Screening of crystals of space group Cmmm for a set longitudinal speed of sound

Here, 10 crystals of space group Cmmm are candidates, and the task is to find one whose longitudinal speed of sound is 2.927 km/s, within 0.100 km/s. Longitudinal speed of sound is calculated for each in turn with r2SCAN in VASP. Values of the mean nearest-neighbour distance from earlier calculations are collected below for all candidates.

| candidate | mean nearest-neighbour distance (Å) |
|---|---|
| Hg4TeSe3 | 2.8929 |
| HfSi2SnO8 | 1.8375 |
| VAl | 2.6415 |
| LuWO4 | 1.9965 |
| KTaO3 | 2.1371 |
| RuWO4 | 1.9594 |
| VMo | 2.6125 |
| AlW | 2.6868 |
| ScNbO4 | 1.9973 |
| Ge4TeSe3 | 2.8249 |

The choice is guided by earlier results for crystals of space group Cmmm: those with a larger mean nearest-neighbour distance mostly have a lower longitudinal speed of sound.

First, AlW is calculated, giving 5.363 km/s. Since the result is too high, Hg4TeSe3 is chosen for its larger mean nearest-neighbour distance (2.8929 Å). It gives 2.992 km/s. Here the result falls within the tolerance, identifying this crystal as the one looked for.